## Selection of a crystal by substitution energy from silver-doped crystals

One candidate at a time, PBEsol calculations in VASP give the substitution energy of 11 silver-doped crystals, until one reaches 1.083 eV within 0.080 eV. Earlier calculations provide the distances to the site's neighbours below for the candidates.

| candidate | crystal structure | defect | mean distance to neighbours (Å) |
|---|---|---|---|
| BaCu2As2 | I4/mmm | Ag-doped, cell of 25 atoms | 2.614 |
| SnPb | R-3m | Ag-doped, cell of 32 atoms | 3.278 |
| Rh | fcc | Ag-doped, cell of 27 atoms | 2.713 |
| Y2MgC2 | P-6m2 | Ag-doped, cell of 35 atoms | 2.164 |
| PdIr2 | I4/mmm | Ag-doped, −0.8% biaxial strain in the (001) plane, cell of 27 atoms | 2.727 |
| CdHg5Te6 | P1 | Ag-doped, cell of 24 atoms | 2.801 |
| MnO | R-3m | Ag-doped, −3.6% biaxial strain in the (0001) plane, cell of 28 atoms | 2.418 |
| CdHClO | P6_3mc | Ag-doped, cell of 32 atoms | 2.300 |
| Zn2BeCd3S6 | P3m1 | Ag-doped, cell of 36 atoms | 2.440 |
| MgHfB4 | Pmmm | Ag-doped, cell of 24 atoms | 2.541 |
| LaOs4As12 | Im-3 | Ag-doped, cell of 34 atoms | 2.567 |

The choice is guided by earlier results for silver-doped crystals: where the distance to the site's neighbours is larger, the substitution energy is mostly lower.

First, Ag-doped MgHfB4 is calculated: 2.158 eV. The value is above the target. A candidate with a larger distance to the site's neighbours, Ag-doped PdIr2 at 2.727 Å, gives 1.093 eV. This is within tolerance of the target, 1.083 eV, so this crystal is the one sought. The search took two runs.